# Setting the thickness of a film with (100) faces for a given band gap of Sr5TeSe4 (I4/m)

The question is at which thickness of a film with (100) faces the band gap of Sr5TeSe4 (I4/m) reaches 2.959 eV, within 0.030 eV. It is answered by r2SCAN calculations in the unnamed code. Runs may be carried out at 5, 9.9, 14.9 and 19.9 Å, and at no other settings.

First, 9.9 Å is tried. This gives 2.561 eV. The result is too low, and the direction cannot be told from a single run. At 14.9 Å, 2.427 eV is then found. The last step went the wrong way, so 5 Å, on the other side, is tried next. It gives 2.969 eV. Since the tolerance is satisfied, the search stops at this point, after three runs.